The task: find the shear strain between [110] and [001] at which Si2C3 (I-4m2) has a mean nearest-neighbour distance of 1.825 Å, within 0.002 Å. We use PBE in VASP 6.6.1 for each run. Only a fixed set of settings can be run: 0, +1.8, +3.6 and +5.4 %.

The first try is at +3.6 %, and it gives 1.800 Å. This is below the target. One point alone shows no direction, so we add a run at 0 %. It gives 1.824 Å. This is close enough to the target of 1.825 Å, and we stop after two runs.